We seek the biaxial strain in the (0001) plane at which NiPtTe2 (R3m) has a Fermi velocity of 7.212 ×10⁵ m/s. A deviation of 0.020 ×10⁵ m/s is accepted. The Fermi velocity is calculated with r2SCAN+rVV10, using VASP. A prior relaxation with PBE+D3(BJ) provided the crystal structures. Calculations are available only at the following settings: 0, +0.75, +1.5 and +2.25 %.

We begin at +0.75 %. The result is 7.312 ×10⁵ m/s. The result lies too high. A single run cannot tell us the direction. A second run at +2.25 % gives 7.082 ×10⁵ m/s. The last two runs define a straight line. It meets the target at roughly +1.40 %. The closest setting available is +1.5 %, with a result of 7.205 ×10⁵ m/s. The target is reached at +1.5 %, with 7.205 ×10⁵ m/s. In total, three runs were needed.